I look for a shear modulus of 22.71 GPa, within 0.50 GPa, among 9 crystals of space group C222 that contain phosphorus. Each candidate is calculated separately with GFN1-xTB in tblite. I start from the mean nearest-neighbour distances calculated earlier for each candidate.

| candidate | mean nearest-neighbour distance (Å) |
|---|---|
| AlGaInP3 | 2.4255 |
| In3As2P | 2.5980 |
| In6P5N | 2.4654 |
| Al4Ga2SbAs4P | 2.4181 |
| AlGaIn4As2P4 | 2.4884 |
| Al2Ga4As5P | 2.4390 |
| AlGa2In2P5 | 2.4393 |
| Al4GaInP6 | 2.4168 |
| In6AsP5 | 2.5875 |

Earlier results for crystals of space group C222 that contain phosphorus show that those with a larger mean nearest-neighbour distance mostly have a lower shear modulus. I use this to choose candidates.

I start with Al4Ga2SbAs4P. Its shear modulus comes out at 27.48 GPa.

Too high. Moving to a larger mean nearest-neighbour distance, the next choice is In6P5N (2.4654 Å), which yields 25.43 GPa.

The result is above the target, so the next pick has a larger mean nearest-neighbour distance. That is AlGaIn4As2P4, with 2.4884 Å, and it gives 22.69 GPa.

AlGaIn4As2P4 meets the target with 22.69 GPa.